The question here is at which thickness of a film with (100) faces the mean nearest-neighbour distance of SnO2 (rutile) reaches 2.0748 Å, within 0.0009 Å. Calculations with PBE in CP2K answer it. One thing to be aware of is that the setting cannot be varied freely. Runs are possible at 7.2, 9.7, 12.1 and 14.5 Å and at no other values.

The first run, at 14.5 Å, gives 2.0852 Å. Starting at an extreme setting has a useful consequence here: the value was too high, so every remaining candidate lies on the same side. The next run used 9.7 Å and returned 2.0751 Å. That is within the tolerance, so the search stops here.